## Among single layers that contain chlorine, a crystal with the right electron affinity

Calculations with HSE06 in Quantum ESPRESSO 7.5, one candidate at a time, are used to find which of 8 single layers that contain chlorine has an electron affinity of 2.335 eV, allowing 0.070 eV. The structures themselves were not optimized in this step but had already been relaxed with PBE.

What earlier calculations tell us about the band gap of the candidates is summarised in this table.

```
candidate  band gap (eV)
CdCl2               5.05
Hg2Br3Cl            3.97
CrCl3               3.74
CrI2Cl              2.24
MgHgCl4             3.71
MgZnCl4             5.89
MgCdCl4             5.38
CaMgCl4             6.88
```

For single layers that contain chlorine, previous calculations show that those with a larger band gap usually have a smaller electron affinity, and the search makes use of this trend.

For Hg2Br3Cl, the first crystal tried, the result is 4.115 eV.

The value lies above the target. A larger band gap is needed, and CaMgCl4, with 6.88 eV, gives 2.292 eV.

With that, the target of 2.335 eV is met within the tolerance, and the search has found its crystal after two runs.